Which of 9 crystals that contain tin had a volume per atom of 11.6 Å³, within 0.6 Å³? To find out, we calculated the volume per atom of one candidate at a time, using r2SCAN in GPAW. For every candidate, the mean atomic mass was known in advance. It is given in the table below.

```
candidate            mean atomic mass (u)
HfSnPb2O6 (P4/mmm)                  80.76
SiGe4Sn (I-4m2)                     72.89
In2CdSnAs2P2 (Fmm2)                 84.07
AgAu2Sn (Amm2)                     155.13
Sn3N4 (P6_3/m)                      58.88
Li2CuSn (F-43m)                     49.03
CoSnO3 (R-3)                        45.13
CdSnSe2 (P-4m2)                     97.27
SnPb2Se3 (I4/mmm)                  128.34
```

Among crystals that contain tin, a higher mean atomic mass had mostly gone together with a larger volume per atom in earlier results. This pattern helped us decide which candidate to try.

Our first calculation was for Li2CuSn, which gave 15.4 Å³. The result was above the target. We therefore picked CoSnO3, with a lower mean atomic mass of 45.13 u, and got 11.3 Å³. This was the crystal we had been looking for, so the search stopped here.